We look for the pressure that brings the lattice parameter a of Cu2O (Pn-3m) to 4.20 Å, to within 0.01 Å, calculating with rigid-ion Morse in LAMMPS 22 Jul 2025. Calculations were possible only at 0, 3, 6 and 9 GPa.

The search begins at 0 GPa, with a result of 4.27 Å.

The value so far is too high. Since pressure usually shortens the lattice parameters, the next setting should lie on the side that corrects this, so we try 6 GPa, which gives 4.21 Å.

With this result inside the tolerance, we can stop the search.